Target: a minimum direct gap of 1.412 eV, within 0.200 eV. The candidates are 11 crystals that contain cadmium. We run G0W0@PBE calculations in VASP 6.6.1, one crystal after another. The geometries come from an earlier relaxation with r2SCAN. For all candidates, the mean atomic mass is known in advance:

```
candidate	mean atomic mass (u)
CdF2 (fluorite)	50.1
Cs2CdSeSO6 (R3m)	53.2
ZnCdSn2O6 (R3)	51.1
MgCdGeSnO6 (R3)	42.4
CdS (zinc blende)	72.2
CdTe (wurtzite)	120.0
Cd2SiGeO6 (R3)	42.2
Mg3CdTeS3 (P3m1)	51.1
V2Cd2O7 (C2/m)	39.9
Cd2SeS (P-4m2)	84.0
MgCdS2 (R-3m)	50.2
```

Among crystals that contain cadmium, a higher mean atomic mass mostly goes with a smaller minimum direct gap. This comes from earlier results. It helps us pick the next candidate.

1. The first candidate is MgCdS2. Its minimum direct gap comes out as 2.606 eV.
2. Too high. We move to a higher mean atomic mass and try CdS (72.2 u). The result is 1.875 eV.
3. A linear estimate from the last two points suggests a mean atomic mass near 86.1 u. The closest remaining crystal is Cd2SeS, at 84.0 u. The result is 1.373 eV.

The result is close enough to the target. So this crystal is the one we wanted.